This section looks for the share of Si replaced by Ge at which the mean nearest-neighbour distance of SnSiO4 (P2) comes to 1.7809 Å (to within 0.0050 Å). The calculations use PBE in VASP. Calculations can be run only at the following settings: 0, 33.3, 66.7 and 100 %.

The search starts at 100 %. The result there is 1.8148 Å. With the first setting already at the limit of the range and its result too high, every remaining candidate lies on one side. Next in line is 33.3 %, with a result of 1.7420 Å. A straight line through the last two runs reaches the target at about 69 %. The nearest available setting is 66.7 %, which gives 1.7780 Å. The result falls within the tolerance, so no further runs are needed. In all, three runs were made.